A Young's modulus target and a screen of crystals of space group P4/mmm

To find a crystal among 8 crystals of space group P4/mmm with a Young's modulus of 244 GPa (within 10 GPa), I calculated candidates one at a time using SevenNet-l3i5+D3(BJ) in SevenNet 0.13.0.

The table below lists the volume per atom of each candidate, as known from earlier calculations.

| candidate | volume per atom (Å³) |
|---|---|
| KN3 | 17.22 |
| RbN3 | 19.56 |
| Sr2NbAlO6 | 12.26 |
| Ca2TaAlO6 | 11.65 |
| RbHf2AlS6 | 24.88 |
| LaAl2BiO6 | 10.80 |
| Ba2ZrSnO6 | 14.79 |
| CsN3 | 22.81 |

Among crystals of space group P4/mmm, a larger volume per atom mostly goes with a lower Young's modulus, at least in earlier results. That is a useful guide here.

First up is Ca2TaAlO6, which gives 258 GPa.

Since the result is above the target, I picked Sr2NbAlO6, with a larger volume per atom of 12.26 Å³, and got 250 GPa.

It falls within the tolerance, so the crystal has been found.